### Search among crystals of space group P3m1 for a set elastic constant C11

The aim is to find which of 13 crystals of space group P3m1 has an elastic constant C11 of 174 GPa, to within 7 GPa. The elastic constant C11 is calculated for one candidate at a time with SevenNet-l3i5 in SevenNet.

The volume per atom of each candidate, known from earlier calculations, is listed below.

| candidate | volume per atom (Å³) |
|---|---|
| LuYSc2O6 | 12.332 |
| Si3Sn4C | 25.047 |
| ZnHgO2 | 15.186 |
| YGaN2 | 15.161 |
| TiNbN2 | 12.876 |
| ZrSiC2 | 13.558 |
| GaCuS2 | 19.290 |
| Zr4TaV3C4N4 | 11.388 |
| Mg4SiGeO8 | 11.088 |
| AlGa4InAs6 | 24.758 |
| GaInSbAs | 29.666 |
| MgCd5Se3S3 | 27.538 |
| Ni3PtSiSn | 13.706 |

The choice is guided by earlier results for crystals of space group P3m1: in these, the elastic constant C11 is mostly lower where the volume per atom is larger.

The search starts with TiNbN2, which gives 254 GPa. The value is above the target. The next candidate has a larger volume per atom: GaCuS2, at 19.290 Å³, which gives 104 GPa. A linear estimate from the last two results points to a volume per atom of roughly 16.297 Å³. The closest remaining candidate is ZnHgO2, at 15.186 Å³, which gives 114 GPa. Too low, so Ni3PtSiSn is chosen next for its smaller volume per atom of 13.706 Å³. Its result is 177 GPa. This is the crystal that matches 174 GPa, so the search finishes here.